Calculations with PET-OMat-S in UPET serve to determine the biaxial strain in the (010) plane at which Ge2SiN4 (P2_1/m) reaches a mean nearest-neighbour distance of 1.804 Å, within 0.001 Å. Calculations can be carried out only at the following settings: 0, +1, +2 and +3 %.

At 0 %, the first run gives 1.788 Å. Because stretching a crystal usually moves its atoms apart, a value that is too low indicates which side to search next. The choice is +2 %, giving 1.804 Å. This is within the tolerance of the target, and the search ends.